Here the task is to tune the biaxial strain in the (100) plane until the band gap of ZrSi2GeO8 (C2) is 7.84 eV, within 0.01 eV. The runs are done with GLLB-SC in GPAW 26.7.0. The structures used here come from an earlier relaxation with PBEsol. In this exercise, calculations are limited to -4.5, -3, -1.5 and 0 %.

The first run, at 0 %, gives 7.92 eV.

Our first run sat at the end of the range of settings, and its value came out too high. Only settings on one side remain, so we try -3 % next, which gives 7.84 eV. The result is within the tolerance, and the search is finished after two runs.